**Search over biaxial strain in the (0001) plane for a target density in ZrMoP (P-62m)**

This section determines the biaxial strain in the (0001) plane that gives ZrMoP (P-62m) a density of 7.672 g/cm³, within 0.020 g/cm³, from PBEsol calculations in Quantum ESPRESSO. The available settings are limited to -1.6, -0.8, 0, +0.8 and +1.6 %.

A first run at 0 % gives a value of 7.756 g/cm³. We know that stretching a crystal usually lowers its density. As the present value is too high, the search continues with +1.6 % and obtains 7.605 g/cm³. A linear estimate from the last two runs places the target near +0.89 %. We run the closest available setting, +0.8 %, and obtain 7.681 g/cm³. The search therefore ends after three runs, since the result falls within the tolerance.